At which pressure does the band gap of LuTaO4 (P-4m2) come to 1.95 eV, within 0.01 eV? This is found out here by a series of calculations with PBE, carried out in VASP 6.6.1. It should be kept in mind that runs are possible at 0, 5, 10, 15 and 20 GPa and at no other settings.

The search is started at 0 GPa, where 2.15 eV is obtained. A value that is too high was found at the first setting, which lies at the edge of the available range. All remaining candidates are on one side of it. 5 GPa is therefore chosen, and the result is 2.10 eV. A straight line through the last two runs reaches the target at about 20.0 GPa. The nearest setting available is 20 GPa, where 1.96 eV is obtained. This is within the tolerance, so the search is complete.